### On the electron affinity of films with (11-20) faces and the choice of a crystal with a set value

Which of 14 films with (11-20) faces comes to an electron affinity of 3.07 eV, within 0.07 eV, was determined through successive rSCAN calculations in VASP 6.6.1, one candidate per run. The underlying structures are those obtained from an earlier relaxation with PBEsol.

The candidates and their band gap, as known from earlier calculations, are set out below.

```json
[
  {"candidate": "Al2PN(11-20)", "crystal structure": "R3m", "film": "3.5 Å", "band gap (eV)": 3.08},
  {"candidate": "In2CS(11-20)", "crystal structure": "P3m1", "film": "7.6 Å", "band gap (eV)": 0.72},
  {"candidate": "Ga3In2P5(11-20)", "crystal structure": "R3m", "film": "4.0 Å", "band gap (eV)": 2.05},
  {"candidate": "Al2O3(11-20)", "crystal structure": "R-3", "film": "9.6 Å", "band gap (eV)": 4.25},
  {"candidate": "AlInAs2(11-20)", "crystal structure": "R3m", "film": "8.3 Å", "band gap (eV)": 1.45},
  {"candidate": "MgZnO2(11-20)", "crystal structure": "P3m1", "film": "9.8 Å", "band gap (eV)": 2.59},
  {"candidate": "TlBiS2(11-20)", "crystal structure": "R-3m", "film": "8.2 Å", "band gap (eV)": 1.72},
  {"candidate": "Sc2Ga5In3N10(11-20)", "crystal structure": "–", "film": "8 Å, Sc at the surface", "band gap (eV)": 1.71},
  {"candidate": "AlGaSbP(11-20)", "crystal structure": "R3m", "film": "8.2 Å", "band gap (eV)": 1.10},
  {"candidate": "Sn2PbTe2Se(11-20)", "crystal structure": "P3m1", "film": "8.8 Å", "band gap (eV)": 0.79},
  {"candidate": "HgS(11-20)", "crystal structure": "wurtzite", "film": "4.2 Å", "band gap (eV)": 1.76},
  {"candidate": "GaInN2(11-20)", "crystal structure": "–", "film": "8 Å, In at the surface", "band gap (eV)": 1.03},
  {"candidate": "RbKCl2(11-20)", "crystal structure": "R-3m", "film": "11.3 Å", "band gap (eV)": 5.03},
  {"candidate": "ScAlN2(11-20)", "crystal structure": "R-3m", "film": "9.1 Å", "band gap (eV)": 1.28}
]
```

In earlier results for films with (11-20) faces, the electron affinity mostly falls as the band gap rises, and this relation guided which candidate came next.

1. The initial candidate, In2CS(11-20), has a calculated electron affinity of 4.40 eV.
2. This is too high, so a crystal with a larger band gap is taken next: MgZnO2(11-20), with a band gap of 2.59 eV. It gives 3.46 eV.
3. A straight line through the last two results puts the target at a band gap of about 3.37 eV. Of the remaining candidates, Al2PN(11-20) comes closest with 3.08 eV, and it gives 3.11 eV.

Its result meets the target of 3.07 eV within the tolerance, which identifies it as the crystal sought.